The aim is to find the biaxial strain in the (0001) plane at which GeSn2Se6 (P-31m) has a mean nearest-neighbour distance of 2.6416 Å, to within 0.0020 Å. Runs are made with MACE-MPA-0+D3(BJ) in MACE. The available settings are -1.2, 0, +1.2 and +2.4 %. Runs at other values are not possible.

Starting at 0 %, the value comes out as 2.6263 Å. The value so far is too low. Since stretching a crystal usually moves its atoms apart, the next setting should lie on the side that corrects this, so the next run uses +2.4 %. It gives 2.6590 Å. A straight line through the last two runs reaches the target at about +1.1 %. The nearest available setting is +1.2 %, which gives 2.6415 Å. With this, the target 2.6416 Å is met within the tolerance. The search is complete.